The target is a mean nearest-neighbour distance of 1.887 Å for IrWMoO9 (P4mm), within 0.002 Å. The setting to vary is the pressure. Each run uses PET-OMAD-S in UPET 0.3.1. We can run the calculation at 0, 3, 6 and 12 GPa, and at no other setting.

At 3 GPa, the first run yields 1.879 Å.

The value so far is too low. We know that pressure usually brings the atoms closer together. The next setting is therefore 0 GPa. It gives 1.887 Å. This matches the target of 1.887 Å within the tolerance. The search ends after two runs.